The task is to find the pressure at which Sr2VFeO6 (P4/mmm) has a lattice parameter a of 3.7885 Å. A result within 0.0040 Å counts. We use PBEsol in VASP. The answer must come from the settings we can actually run. Those are 0, 4, 8 and 16 GPa, and only those.

Our starting point is 0 GPa. There the value is 3.8116 Å.
We are too high at the moment. Recall that pressure usually shortens the lattice parameters. This points us to 8 GPa, which gives 3.7652 Å.
A linear estimate gives about 4.0 GPa. We pick 4 GPa, the closest available setting. The run gives 3.7871 Å.
That meets the tolerance. No further runs are needed.